Selection of a crystal from films that contain arsenic by its electron affinity

Among 8 films that contain arsenic, a crystal with an electron affinity of 4.98 eV, within 0.03 eV, is sought. Calculations with optB86b-vdW in VASP are carried out for one candidate after another. Prior to these calculations, all structures were relaxed with PBE. For each candidate, the band gap had already been calculated. These values are collected in the table below.

```
candidate              crystal structure                     film  band gap (eV)
GaIn2As3(11-20)                        –  11 Å, As at the surface           0.58
Ga5In10Sb4As11(11-20)                  –  11 Å, Sb at the surface           0.53
Ga2SbAs(11-20)                      P3m1                    8.4 Å           1.03
ZnGeAs2(110)                       I-42d                    6.1 Å           0.16
ZnGeAsP(11-20)                       R3m                    8.0 Å           0.25
ZnSiAsP(11-20)                         –   8 Å, As at the surface           0.15
Al2InAs3(11-20)                     P3m1                    8.3 Å           1.21
ScAlAs2(11-20)                      R-3m                    7.6 Å           0.17
```

In the earlier results for films that contain arsenic, the electron affinity was mostly smaller for crystals whose band gap is larger. This trend guided the order in which candidates were examined.

1. The calculation for the first candidate, ZnGeAsP(11-20), yields 4.81 eV.
2. With the result too low, ZnSiAsP(11-20) is taken next, as its band gap of 0.15 eV is smaller. It gives 4.95 eV.

The target of 4.98 eV is matched within the tolerance by this crystal, and the search was closed after two runs.